Which of 15 crystals that contain copper has a formation energy of -0.726 eV/atom, within 0.050 eV/atom? We calculate formation energy for one candidate at a time, at the PBE level with VASP 6.6.1.

The table below lists the mean nearest-neighbour distance of each candidate, known from earlier calculations.

```
candidate,structure,mean nearest-neighbour distance (Å)
InCuC2O6,R-3,1.490
TiCdCu2Te4,I-42m,2.649
Co3Cu3Sn2,R-3m,2.564
Cu3Au7,C2,2.723
Nb2CoCu,P4/mmm,2.688
NbAlNiCu,P4mm,2.553
CdCu2O3,P3m1,2.005
TiGaCu6,P4/mmm,2.604
CsCu3O2,P-3m1,2.133
HfTiAlCuO6,R3,1.932
Sc2CuSnN4,P-6m2,2.083
CuHg2Ir,P4/mmm,2.804
TaCu3SeS3,R3m,2.349
AlCuMo2,P4/mmm,2.627
Zn3Cu7Au2,P321,2.626
```

For crystals that contain copper, earlier results show that a larger mean nearest-neighbour distance mostly goes with a higher formation energy. This trend guides the choice of the next candidate.

First in line is TaCu3SeS3, with a formation energy of -0.601 eV/atom. Next is CsCu3O2, whose mean nearest-neighbour distance of 2.133 Å is smaller. Its result is -0.753 eV/atom. This identifies the crystal sought, which concludes the search.